# Searching crystals that contain sodium for a target maximum zone-centre phonon frequency without LO shift

Which of 12 crystals that contain sodium had a maximum zone-centre phonon frequency without LO shift of 474 cm⁻¹, within 20 cm⁻¹? To find out, we calculated the maximum zone-centre phonon frequency without LO shift of one candidate at a time, using MACE-MPA-0 in MACE 0.3.16. The following table shows the bulk modulus for each candidate, taken from earlier calculations.

| candidate | bulk modulus (GPa) |
|---|---|
| Na4PtO4 (I4/m) | 38 |
| NaLi2Pb (Heusler) | 29 |
| Na3NbH6O7 (R3) | 38 |
| NaScTa2O6 (Fm-3m) | 207 |
| NaHf2BiO6 (R3) | 120 |
| Na3LiI4 (P-43m) | 13 |
| Na2CdSiO4 (C222_1) | 64 |
| Na4GeO3 (Cc) | 40 |
| NaLiLa2Sn4O12 (Pm) | 129 |
| NaLiCo2O4 (P2/m) | 105 |
| NaLiAl2Se4 (C222_1) | 28 |
| Na3Y2ScO6 (C2/m) | 89 |

Among crystals that contain sodium, a higher bulk modulus had mostly gone together with a higher maximum zone-centre phonon frequency without LO shift in earlier results. This pattern helped us decide which candidate to try.

1. The first candidate was NaLiCo2O4, and its maximum zone-centre phonon frequency without LO shift came out as 532 cm⁻¹.
2. Since the value was too high, the next candidate needed a lower bulk modulus. We took Na3Y2ScO6 (89 GPa), which gave 484 cm⁻¹.

This was the crystal we had been looking for, so the search stopped here.